Using SCAN in GPAW 26.7.0, the mean nearest-neighbour distance is calculated for candidates from 17 crystals that contain calcium in turn until one lies within 0.0500 Å of 2.2764 Å. The candidates and their known mean atomic mass are as follows.

```
candidate     structure  mean atomic mass (u)
CaGa2       cubic Laves                    60
BaCaZr2O6         Fm-3m                    46
CaLiAs            P-6m2                    41
CaPb3        Cu3Au type                   165
CaCd          CsCl type                    76
CaS           rock salt                    36
CaC2             I4/mmm                    21
CaF2           fluorite                    26
CaMgSe2          P4/mmm                    56
CaPb             P4/mmm                   124
CaPd          CsCl type                    73
Ca2Zn2SeS3         P3m1                    48
SrCaO2             R-3m                    40
CaTaNO2          P4/mmm                    53
Ca2SeS           P4/mmm                    48
CaMg2As2          P-3m1                    48
CaAl2Si2          P-3m1                    30
```

Among crystals that contain calcium, a higher mean atomic mass has mostly gone with a larger mean nearest-neighbour distance in earlier results. The choice of candidates follows this trend. For the first candidate, CaPd, the mean nearest-neighbour distance comes out as 3.0256 Å. Since the value is above the target, a crystal with a lower mean atomic mass is chosen next. This is CaC2 (21 u), which gives 1.6900 Å. Joining the two most recent results by a straight line indicates a mean atomic mass of about 44 u. Among those left, BaCaZr2O6 (46 u) lies nearest and gives 2.2461 Å. This crystal is the one that was looked for, and the search ends here.